The goal here is to find, among 9 crystals that contain aluminium, one with an elastic constant C44 of 110 GPa, within 1 GPa. Candidates were calculated one after another with SevenNet-0 in SevenNet. Previous calculations already provide the formation energy for all candidates. They are collected in the table.

| candidate | structure | formation energy (eV/atom) |
|---|---|---|
| Al3Sb2As | P3m1 | -0.2677 |
| Al4As3P | P3m1 | -0.5247 |
| Al2Cu9Ru | P-3m1 | -0.0076 |
| CaZrAl2O6 | P4/mmm | -2.9280 |
| Al4AgRhRu2 | R-3m | -0.6388 |
| Al2GaBSb4 | P3m1 | 0.0923 |
| Zr3Hf4Al | P-6m2 | -0.1144 |
| Al2Ga3Sb2As3 | I-4m2 | -0.2869 |
| Al4Ni3Cu | P4/mmm | -0.5705 |

The choice is guided by earlier results for crystals that contain aluminium. In these, crystals with a higher formation energy mostly have a lower elastic constant C44. The search begins with Al2Cu9Ru, which gives 14 GPa. Below the target, so the search turns to a lower formation energy. For CaZrAl2O6, with a formation energy of -2.9280 eV/atom, the result is 110 GPa. This crystal meets the target of 110 GPa and is the one we wanted. The search took two runs.